The aim is to set the share of Al replaced by Co so that AlN (zinc blende) reaches a lattice parameter a of 4.3737 Å, to within 0.0006 Å. Calculations with r2SCAN in the unnamed code are used for this. We can only run the calculations at 0, 3.7, 6.25 and 12.5 %.

The first run is at 0 %. It gives 4.3700 Å.

The first setting was the outermost one available. Its value was too low. So the remaining choices all lie on one side. We try 6.25 % next and obtain 4.3764 Å.

A linear estimate from the last two points puts the target near 3.6 %. We run at 3.7 %, the closest setting on offer, and get 4.3738 Å.

The target is met, so the search finishes.